Among 12 crystals of four elements, we seek one whose minimum direct gap is 0.777 eV within 0.100 eV, calculating candidates one by one with HSE06 in the unnamed code.

Previous calculations provide the formation energy for all of the candidates. These values are given below.

```json
[
  {"candidate": "SrSc2HfO6 (P4/mmm)", "formation energy (eV/atom)": -2.96},
  {"candidate": "Na2TaNbO6 (R3)", "formation energy (eV/atom)": -2.66},
  {"candidate": "Al6SbAsP4 (C222)", "formation energy (eV/atom)": -0.61},
  {"candidate": "LiLuRhSb (F-43m)", "formation energy (eV/atom)": -1.02},
  {"candidate": "Li3AlGa2O6 (Cm)", "formation energy (eV/atom)": -2.12},
  {"candidate": "TaNbH2O6 (R3)", "formation energy (eV/atom)": -1.96},
  {"candidate": "ZrAl2PbO6 (R32)", "formation energy (eV/atom)": -2.60},
  {"candidate": "La2ScGaO6 (C2/m)", "formation energy (eV/atom)": -3.23},
  {"candidate": "In6SbAsP4 (C222)", "formation energy (eV/atom)": -0.30},
  {"candidate": "ScAlIn2O6 (C2/m)", "formation energy (eV/atom)": -2.41},
  {"candidate": "AlIn2AsP2 (Cm)", "formation energy (eV/atom)": -0.45},
  {"candidate": "Ga6SbAsP4 (C222)", "formation energy (eV/atom)": -0.43}
]
```

Which candidate to try is decided with reference to crystals of four elements, for which earlier work shows that a higher formation energy is mostly accompanied by a smaller minimum direct gap.

Starting with Na2TaNbO6, one obtains a minimum direct gap of 4.260 eV.

As the result exceeds the target, the next candidate should have a higher formation energy. In6SbAsP4, with −0.30 eV/atom, yields 0.774 eV.

This is the crystal that was sought, and the search ends after two runs.